Aim of this experiment: find the share of Ti replaced by Hf that brings the electronic permittivity of Y2Ti2O7 (Fd-3m) to 4.532 (tolerance 0.070). Method: PBEsol, as implemented in VASP 6.6.1. The runs can only be carried out at the following settings: 0, 25, 50, 75 and 100 %.

The first run, at 50 %, gives 5.224. This is too high, and one point alone does not tell us which way to move. The second run, at 25 %, gives 5.603. From a linear estimate through the two most recent runs, the target should lie at about 96 %. The next run is at 100 %, the nearest available setting, and gives 4.569. With this, the target of 4.532 is met within the tolerance, and the search stops.